We look for the share of Ru replaced by Co that brings the bulk modulus of AlRu (CsCl type) to 210.3 GPa within 1.0 GPa, using r2SCAN in the unnamed plane-wave code. Runs are possible at 0, 25, 50, 75 and 100 %, and at no other setting.

At 50 %, the first calculation yields 208.1 GPa. Since the value is too low and the direction unknown, we add a run at 100 %. It returns 198.8 GPa.

Since the step went the wrong way, we go to 0 % on the other side and get 221.2 GPa. Between 0 % and 50 % the value crosses the target, so we pick 25 %. The result is 213.7 GPa. We find no setting that satisfies the tolerance. The target 210.3 GPa falls between the results of the adjacent settings 25 % and 50 %. The nearer one is 50 %, at 208.1 GPa, and a straight line through both results crosses the target at about 40 %.